Screening of crystals that contain indium for minimum direct gap

Calculations with LDA in CP2K, made for one candidate at a time, are used to identify which of 12 crystals that contain indium has a minimum direct gap of 2.216 eV, within 0.070 eV. The crystal structures were relaxed beforehand with PBE. The table below gives the mean atomic mass of each candidate, which is available in advance.

| candidate | mean atomic mass (u) |
|---|---|
| Sc5InN6 (C2/m) | 35.30 |
| Y2AlIn2N5 (Imm2) | 50.45 |
| Al5InN6 (R32) | 27.81 |
| Al4GaIn2P7 (Imm2) | 44.58 |
| Ga3InN4 (R3m) | 47.50 |
| In2HgSe4 (I-4) | 106.59 |
| Ga3InB4O12 (R32) | 27.96 |
| In3ICl2 (P-6m2) | 90.38 |
| In2O3 (Ia-3) | 55.53 |
| ScAl3In4N8 (Cm) | 43.58 |
| ScInN2 (R-3m) | 46.95 |
| Al3In2N5 (R-3m) | 38.06 |

Among crystals that contain indium, a higher mean atomic mass has mostly gone with a smaller minimum direct gap in earlier results. The choice of candidate follows this.

The search starts with Y2AlIn2N5, whose minimum direct gap is found to be 1.414 eV.

The value is below the target. Moving to a lower mean atomic mass, the search turns to Al5InN6 (27.81 u), which gives 2.178 eV.

This crystal is therefore the one sought, and the search ends.